The question is which pressure brings the volume per atom of HfSnS4 (Cmmm) to 23.06 Å³, within 0.02 Å³. It is answered with PBE in VASP. Values are available at 0, 0.5, 1 and 1.5 GPa. Other settings have no entries.

The first run, at 0 GPa, gives 23.38 Å³. The last value was too high. It is known that pressure lowers the volume per atom. The next run therefore uses 1 GPa, and the result is 23.07 Å³. This matches the target of 23.06 Å³ within the tolerance. The search stops after two runs.